FeNi (P4/mmm): net spin moment per atom against thickness of a film with (101) faces

Target: net spin moment per atom of FeNi (P4/mmm) equal to 1.704 μB ± 0.008 μB, varying the thickness of a film with (101) faces. Method: PBE, run in the unnamed code. Only the settings 4.1, 8.2, 12.3 and 16.5 Å can be computed.

At 16.5 Å the calculation yields 1.664 μB. With 8.2 Å, the next run gives 1.702 μB. This setting was chosen because the first run, made at the outermost available setting, gave a value below the target, which leaves settings on one side only. The deviation from 1.704 μB is within the tolerance. The search is complete after two runs.